We look for the crystal among 12 films that contain zinc whose electron affinity is 1.896 eV, within 0.080 eV, and calculate the electron affinity of one candidate at a time with r2SCAN+D4 in the unnamed plane-wave code. The following table reports the band gap of each candidate as known from earlier calculations.

\begin{tabular}{lrrr}
\hline
candidate & crystal structure & film & band gap (eV) \\
\hline
SrZnO2(010) & Pnma & 5.0 Å & 1.5 \\
ZnHgO2(11-20) & P3m1 & 6.8 Å & 1.5 \\
Mg2Zn3Te5(010) & R3m & 4.4 Å & 3.2 \\
ZnHgSe2(100) & Pna2\_1 & 14.3 Å & 1.1 \\
Zn2Cd2SeS3(11-20) & R3m & 10.0 Å & 2.1 \\
ZnCdO2(110) & P4/mmm & 6.8 Å & 0.3 \\
Mg3ZnO4(110) & P4/mmm & 6.3 Å & 2.9 \\
ZnCd3O4(010) & C2/m & 4.9 Å & 0.2 \\
Zn2GaNO2(100) & Cmc2\_1 & 9.6 Å & 1.9 \\
ZnBe3TeSe2S(010) & Cm & 15.2 Å & 2.1 \\
MgZnO2(110) & P4/mmm & 8.5 Å & 1.9 \\
ZnTe(110) & zinc blende & 10.9 Å & 2.2 \\
\hline
\end{tabular}

Among films that contain zinc, a larger band gap mostly goes with a smaller electron affinity, as earlier results show. The search uses this to pick candidates.

We begin with ZnCdO2(110) and obtain 4.357 eV.

Since the value is too high, the search moves to Mg3ZnO4(110), whose band gap is larger at 2.9 eV. Its result is 1.947 eV.

The result for Mg3ZnO4(110), 1.947 eV, meets the target, so the search stops after two runs.